Exercise: which of 10 crystals that contain gallium has a band gap of 0.85 eV, within 0.06 eV? The band gap is calculated one candidate at a time with PBEsol+D3 in GPAW 26.7.0. The geometries used here come from an earlier relaxation with PBE+D3(BJ).

Each candidate's mean atomic mass, known in advance, is given below.

| candidate | structure | mean atomic mass (u) |
|---|---|---|
| GaTlTeSe | P3m1 | 120.17 |
| Ga3SeS2 | C2/m | 58.71 |
| GaS | P6_3mc | 50.89 |
| GaS | P-6m2 | 50.89 |
| GaIn3Se4 | P2_1/m | 91.26 |
| Ga2In2TeSe3 | P3m1 | 91.70 |
| Ga8Se5S3 | P3m1 | 65.55 |
| GaInTeSe | R3m | 97.78 |
| Ga4Se3S | P3m1 | 68.48 |
| GaSbTeSe2 | R3m | 95.41 |

The choice is guided by a trend seen in earlier results for crystals that contain gallium: a higher mean atomic mass mostly comes with a smaller band gap.

1. The first run concerns GaIn3Se4 and gives 0.31 eV.
2. This is too low, so a crystal with a lower mean atomic mass is tried next: Ga4Se3S, whose mean atomic mass is 68.48 u. It gives 0.82 eV.

The condition is satisfied, and the search is complete after two runs.